To find which of 16 crystals that contain lithium has an elastic constant C11 of 52 GPa, within 9 GPa, we run MACE-MPA-0 calculations in MACE on one candidate at a time. From earlier calculations we already know the volume per atom for each candidate:

| candidate | volume per atom (Å³) |
|---|---|
| LiPd (CsCl type) | 13.47 |
| Na3LiNb2Sb2O12 (R3) | 11.89 |
| LiHf2BiO6 (R3) | 13.41 |
| LiNbS3 (R-3c) | 19.98 |
| LiInO (P4/mmm) | 13.59 |
| LiPd4Bi2P (P4/mmm) | 24.60 |
| NaLiFe2As2 (P4mm) | 15.79 |
| NaLiIr2O6 (R3) | 10.66 |
| LiInTe2 (P3m1) | 33.74 |
| CaLiBi (half-Heusler) | 30.97 |
| Li3Ga (Fm-3m) | 16.25 |
| NaLiTi4O8 (F-43m) | 11.33 |
| LiInAg6O4 (R-3m) | 18.63 |
| Li2NbSbO6 (R-3) | 11.00 |
| Li2NbOsS6 (R-3) | 17.91 |
| LiTlSnSb2 (P-4m2) | 36.05 |

Among crystals that contain lithium, a larger volume per atom mostly goes with a lower elastic constant C11, according to earlier results. This helps us choose.

We start with LiInTe2. Its elastic constant C11 comes out as 39 GPa. That is too low, so the next crystal should have a smaller volume per atom: CaLiBi, with 30.97 Å³. It gives 49 GPa. That is close enough to the target of 52 GPa, so this crystal is the answer.